Ta (bcc): choice of biaxial strain in the (110) plane for a target volume per atom

This entry looks for the biaxial strain in the (110) plane at which Ta (bcc) has a volume per atom of 18.35 Å³, within 0.03 Å³. The runs use r2SCAN in VASP. Calculations can be run at 0, +1.5, +3 and +4.5 % and at no other settings.

The search starts at 0 %. The result there is 18.10 Å³. The last result was too low. The choice of the next setting follows from the fact that stretching a crystal usually gives it more volume. That setting is +1.5 %. It yields 18.34 Å³. That is within the allowed distance from 18.35 Å³. The search is complete.